At which share of Sc replaced by Ga does the formation energy of Sc2O3 (R-3c) come to −2.30 eV/atom, within 0.08 eV/atom? This is determined here with PBEsol calculations carried out in VASP 6.6.1. Runs can be carried out only at 0, 25, 50, 75 and 100 %, so the answer has to be found among these settings.

At 50 %, the first run gives a value of −2.76 eV/atom. This is too low, and a single run does not show which way the setting should move, so a second run is made at 100 %. It gives −1.96 eV/atom. A straight line through the last two results reaches the target at about 79 %. The nearest available setting is 75 %, which gives −2.35 eV/atom. The result of −2.35 eV/atom at 75 % is within the tolerance, and 75 % is taken as the answer. In all, three runs were needed.